# Screening crystals that contain hafnium for a given shear modulus

The aim is to find which of 10 crystals that contain hafnium has a shear modulus of 118.7 GPa, within 4.0 GPa. The shear modulus is calculated for one candidate at a time, with PET-OMat-S in UPET 0.3.1.

For each candidate, the volume per atom is available from earlier calculations. The table that follows gives these values.

```
candidate   structure  volume per atom (Å³)
HfSi3Ge2C2         Pm                15.238
Hf2TiV2N5        Immm                10.299
HfMnZn           Ama2                15.147
Hf2SiGeO8       I-4m2                11.412
Hf2Pt2SeS7         Cm                21.771
Hf3Mn          P4/mmm                18.958
HfCrC2         P4/mmm                10.879
HfTiC            Cmmm                14.827
Hf2FeAgO6          R3                12.380
ZrHf2TaN4        Cmmm                11.512
```

Among crystals that contain hafnium, a larger volume per atom mostly goes with a lower shear modulus, as earlier results show. The search uses this to choose the next candidate.

Beginning with Hf3Mn, the calculated shear modulus is 40.0 GPa. Being below the target, this calls for a candidate with a smaller volume per atom. ZrHf2TaN4, at 11.512 Å³, gives 117.6 GPa. With this result, the target of 118.7 GPa is met within the tolerance. The crystal sought has thus been found.